We look for the pressure at which the density of KCoF3 (P4/mmm) reaches 4.175 g/cm³, within 0.010 g/cm³, and answer this with PBEsol calculations in GPAW 26.7.0. We restrict the search to 0, 1.5, 3, 4.5 and 6 GPa, since the setup allows runs at these settings only.

We begin with a run at 3 GPa, which gives 4.065 g/cm³.

The current value is too low, and pressure raises the density. The next run therefore uses 6 GPa and returns 4.182 g/cm³.

This falls within the tolerance, which completes the search in two runs.

An interpolation between the runs puts the exact value of 4.175 g/cm³ at about 5.82 GPa.